## Finding the strain along [1-100] under uniaxial stress that gives Ga4InAs5 (R3m) a wanted transverse strain

We want the transverse strain of Ga4InAs5 (R3m) to come to -0.186 %, within 0.040 %, by changing the strain along [1-100] under uniaxial stress. Calculations with PET-OMat-S in UPET show when it does. Keep in mind that runs can be done at -1.6, -0.8, +0.8 and +1.6 % and nowhere in between.

The first run, at +1.6 %, gives -0.362 %.

The current value is too low. Since a crystal that is stretched in one direction usually shrinks across it, we choose +0.8 %, and the result is -0.180 %.

That is close enough to -0.186 %, so we stop.